Here we search for the pressure that gives Ni4PdPt3Si8 (Pm) a lattice parameter c of 7.8035 Å, with a tolerance of 0.0090 Å, by running PET-OMat-S calculations in UPET 0.3.1. Runs are available at 0, 5, 10 and 20 GPa and at no other settings.

Our starting point is 5 GPa, which gives 7.9221 Å.
The value so far is too high. We know that pressure usually shortens the lattice parameters, so the next setting to try is 20 GPa. It gives 7.7999 Å.
This is within the tolerance of the target, so the search ends here after two runs.